Among 12 crystals that contain hafnium, we look for a band gap of 3.603 eV, allowing a tolerance of 0.200 eV. The band gap is computed with WC in PySCF 2.15.1, one candidate at a time. All structures used here were relaxed beforehand with r2SCAN.

For all candidates, the mean atomic mass is known in advance, as given in the following table.

| candidate | structure | mean atomic mass (u) |
|---|---|---|
| Zr3HfN4 | Pm-3m | 63.5 |
| Hf2SiSnO8 | I-4m2 | 52.6 |
| SrHfO3 | cubic perovskite | 62.8 |
| Hf2CN4 | P-3m1 | 60.7 |
| ZrHf3N4 | Pm-3m | 85.3 |
| Hf2GeN4 | P-3m1 | 69.4 |
| HfO2 | fluorite | 70.2 |
| HfGeO3 | cubic perovskite | 59.8 |
| HfPbO3 | cubic perovskite | 86.7 |
| ZrHfN2 | P4/mmm | 74.4 |
| HfSiO4 | I4_1/amd | 45.1 |
| HfN | rock salt | 96.2 |

Among crystals that contain hafnium, a higher mean atomic mass has mostly gone together with a smaller band gap in earlier results, and the choice of candidates is guided by this.

For HfGeO3, the first candidate, the band gap comes out as 1.437 eV. The value falls short of the target, so we turn to a lower mean atomic mass and calculate HfSiO4 (45.1 u), which yields 5.341 eV. From the last two results, a linear estimate suggests a mean atomic mass of about 51.6 u. We therefore calculate Hf2SiSnO8, whose mean atomic mass of 52.6 u is the closest left, and obtain 3.620 eV. This value agrees with the target of 3.603 eV within the tolerance, so this crystal is the one looked for.